### Search for a given band gap among crystals of two elements

Which of 14 crystals of two elements has a band gap of 4.7 eV, within 0.3 eV? Candidates are calculated one after another with r2SCAN+rVV10 in the unnamed plane-wave code.

The mean atomic mass of each candidate is already known:

| candidate | structure | mean atomic mass (u) |
|---|---|---|
| MoS2 | P-6m2 | 53.4 |
| Ga2S3 | Imm2 | 47.1 |
| NbCl5 | C2/m | 45.0 |
| ZrO2 | Pnma | 41.1 |
| LiCl | zinc blende | 21.2 |
| BaH2 | Pnma | 46.4 |
| GaSe | P6_3/mmc | 74.3 |
| KF | P6_3/mmc | 29.0 |
| SnTe | rock salt | 123.2 |
| TlF | Pbcm | 111.7 |
| CuI | Cmcm | 95.2 |
| SiO2 | CdI2 type | 20.0 |
| FeGe | P6/mmm | 64.2 |
| SiC | zinc blende | 20.0 |

In earlier results for crystals of two elements, crystals whose mean atomic mass is higher mostly had a smaller band gap. The search follows this rule within the family. For LiCl, the first candidate, the calculation gives 6.7 eV. With the result too high, Ga2S3 is chosen for its higher mean atomic mass of 47.1 u. It returns 2.0 eV. The last two points, taken on a straight line, suggest a mean atomic mass of about 32.2 u. The best remaining match is KF, with 29.0 u, and its result is 5.8 eV. A straight line through the last two results puts the target at a mean atomic mass of about 34.2 u. Of the remaining candidates, ZrO2 comes nearest (41.1 u) and gives 4.7 eV. With this result, the crystal sought has been found, and the search stops after four runs.